This search looks for the biaxial strain in the (11-20) plane that brings the volume per atom of TiNb2MoN4 (P3m1) to 10.37 Å³ within 0.01 Å³, using VASP with PBE. Calculations are possible at -1, -0.5, 0, +0.5 and +1 %, and at no other settings.

Our first setting is +1 %, which gives 10.58 Å³.

We know that stretching a crystal usually gives it more volume. With the current value too high, the workflow steps to 0 % and obtains 10.44 Å³.

The last two results, joined by a straight line, point to about −0.50 %. Running at the nearest available setting, −0.5 %, gives 10.37 Å³.

This meets the target within the tolerance. The search took three runs in total.